CeO2 (fluorite): finding the biaxial strain in the (001) plane that gives the wanted density

Goal: a density of 7.116 g/cm³ for CeO2 (fluorite), within 0.020 g/cm³, by adjusting the biaxial strain in the (001) plane. Calculations: r2SCAN, VASP. Runs are possible at -1.5, -0.75, 0, +0.75 and +1.5 % and at no other settings.

Starting at +0.75 %, I get 7.045 g/cm³. The result so far is too low. Since stretching a crystal usually lowers its density, I moved to 0 %, which gives 7.121 g/cm³. This lies within the tolerance, which ends the search after two runs. If I interpolate between runs, the setting for exactly 7.116 g/cm³ is about +0.049 %.